### Matching a required mean nearest-neighbour distance within a set of crystals of space group P-42_1m

Calculations with LDA in VASP are used to find which of 8 crystals of space group P-42_1m has a mean nearest-neighbour distance of 1.985 Å, within 0.020 Å. They are made for one candidate at a time.

Before any calculation, we have the mean atomic mass of each candidate, as listed below.

```
candidate  mean atomic mass (u)
SnSiO4                     35.1
HfTiO4                     48.4
NaAg2PS4                   49.7
WO3                        58.0
TaMoO4                     56.8
SiGeO4                     27.5
NaGe5                      64.4
NbMoO4                     42.1
```

For crystals of space group P-42_1m, previous results indicate that the mean atomic mass and the mean nearest-neighbour distance tend to rise together, those with a higher mean atomic mass mostly having a larger mean nearest-neighbour distance. We use this to pick candidates.

First we calculate SnSiO4, which gives 1.825 Å.

Too low. Following the rule of thumb, we choose NbMoO4, whose mean atomic mass of 42.1 u is higher, and find 1.974 Å.

This crystal satisfies the search, which ends here after two runs.